We want a volume per atom of 17.5 Å³ for WMo3S8 (Imm2), within 0.1 Å³. The setting to change is the biaxial strain in the (010) plane. All runs are MACE-MPA-0+D3(BJ) calculations in MACE. The available settings are -1.2, 0, +1.2 and +2.4 %. Runs at any other setting are not possible.

Our first calculation is at 0 %. It yields 17.9 Å³.

So far the result is too high. Because stretching a crystal usually gives it more volume, the next setting is −1.2 %. It gives 17.5 Å³. This is close enough to 17.5 Å³. The search ends after two runs.